Finding the biaxial strain in the (001) plane that gives NiAs2 (Pnnm) a chosen density

The task is to find the biaxial strain in the (001) plane at which NiAs2 (Pnnm) has a density of 7.052 g/cm³, give or take 0.008 g/cm³. We use r2SCAN in VASP 6.6.1 and try one setting after another. Only 0, +0.75, +1.5 and +2.25 % are available as settings for the runs, and any answer must be chosen from among them.

A first run at 0 % gives us 7.106 g/cm³. With a value that is too high, we can use what physics tells us to pick the next setting. In this case stretching a crystal usually lowers its density, which points toward +0.75 %, and that setting gives 7.055 g/cm³. The result lies within the tolerance, which means the search is finished. Reaching 7.052 g/cm³ took two runs.